Tuning the bulk modulus of Si (diamond) through the share of Si replaced by C

The question addressed by these PBEsol calculations in Quantum ESPRESSO 7.5 is at which share of Si replaced by C the bulk modulus of Si (diamond) equals 85.74 GPa, within a tolerance of 20.00 GPa. Runs can be performed at 0, 62.5, 87.5 and 100 %, and at no settings in between.

The first run, at 100 %, gives 449.74 GPa. The opening run sat at one end of the available settings, and the value it produced was too high. The remaining candidates all lie on one side, so 62.5 % comes next. Its result is 250.69 GPa. The last step went in the right direction but not far enough, so the next run is at 0 %, further on. It gives 93.86 GPa. That value is close enough to the target of 85.74 GPa, and no further runs are needed.